Calculations with r2SCAN+D3(BJ) in VASP 6.6.1 are used to find the biaxial strain in the (0001) plane at which the in-plane stress of RuBr3 (P6_3/mcm) matches 0.362 GPa, with a tolerance of 0.080 GPa. Runs were possible at -2.4, -1.2, +1.2 and +2.4 % only, and the discussion below is confined to these settings.

The first calculation, at −2.4 %, gives −1.048 GPa. At +1.2 %, the calculation gives 0.355 GPa. This setting was selected because the preceding value was too low and because more stretching needs more tensile stress. The deviation from the target is within the tolerance. The search is accordingly complete after two runs.